I looked for a crystal among 10 crystals of three elements with a band gap of 3.83 eV, give or take 0.10 eV. Each candidate was calculated in turn with HSE06+D3(BJ) in VASP 6.6.1. Structure relaxation was done earlier with PBEsol, and I kept those structures here.

The table below lists the mean atomic mass of each candidate, which was already known.

| candidate | structure | mean atomic mass (u) |
|---|---|---|
| Mg2SiO4 | spinel | 20.1 |
| B3Sb2As | Imm2 | 58.5 |
| Li4SeS | P4/mmm | 23.1 |
| In3AsP2 | Cmc2_1 | 80.2 |
| CdHgS2 | R3m | 94.3 |
| Bi2SO2 | I4/mmm | 96.4 |
| MgSiN2 | P3m1 | 20.1 |
| GeSeS | Pc | 61.2 |
| Al3InAs4 | P-43m | 61.9 |
| GaInO3 | R-3 | 46.5 |

I chose the next candidate using a trend from earlier results for crystals of three elements: where the mean atomic mass is higher, the band gap is mostly smaller. For In3AsP2, the first one I calculated, the band gap is 1.20 eV. That is too low, so next is a crystal with a lower mean atomic mass: GaInO3, with 46.5 u. It gives 3.45 eV. To bring the value up I chose Li4SeS, with a lower mean atomic mass (23.1 u). It gives 3.86 eV. That matches the target of 3.83 eV within the tolerance, so this crystal is the one, found after three runs.